Tuning the band gap of CdS (wurtzite) by varying the pressure

For CdS (wurtzite), find the pressure that gives a band gap of 1.708 eV, within 0.007 eV. Method SCAN, program GPAW 26.7.0. Geometries come from an earlier relaxation with PBEsol. Runs are possible only at 0, 1, 2 and 4 GPa.

Start at 0 GPa, giving 1.573 eV. With the first run at an end of the range and its value too low, only one direction is left. Running 2 GPa gives 1.646 eV. A straight line through the last two results points to about 3.7 GPa. 4 GPa is the nearest setting and gives 1.706 eV. This is within tolerance, and the search ends after three runs.